### The mean nearest-neighbour distance of crystals of three elements and a search for a target value

The task: among 12 crystals of three elements, find one whose mean nearest-neighbour distance is 2.2377 Å, within 0.0300 Å. We run r2SCAN in VASP 6.6.1 for one crystal at a time. The table below gives the known mean atomic mass of each candidate.

```
candidate                  mean atomic mass (u)
In3Ni3Sn2 (Pm)                             94.7
RbFeF3 (cubic perovskite)                  39.7
YAl3O6 (C2/m)                              26.6
Cd2SeS (I2_12_12_1)                        84.0
TaSN (C2/m)                                75.7
Au2As2P (C2/m)                            115.0
Ga3InSb4 (P-4m2)                          101.4
ZnSnN2 (Pmc2_1)                            53.0
TaNb2N3 (Cm)                               68.1
CsK2Sb (Heusler)                           83.2
MoSi3C4 (P3m1)                             28.5
Al3Cu4Ru3 (Pm)                             63.8
```

To choose, we use what earlier results show for crystals of three elements. Those with a higher mean atomic mass mostly have a larger mean nearest-neighbour distance as well.

The first candidate is CsK2Sb. Its mean nearest-neighbour distance comes out as 3.7442 Å. That is too high. So next we pick a crystal with a lower mean atomic mass: YAl3O6, at 26.6 u. It gives 1.8297 Å. From the last two results, a straight line points to a mean atomic mass of roughly 38.7 u. We take RbFeF3, with 39.7 u, as the closest. It gives 2.2477 Å. It meets the target within the tolerance. We have found our crystal.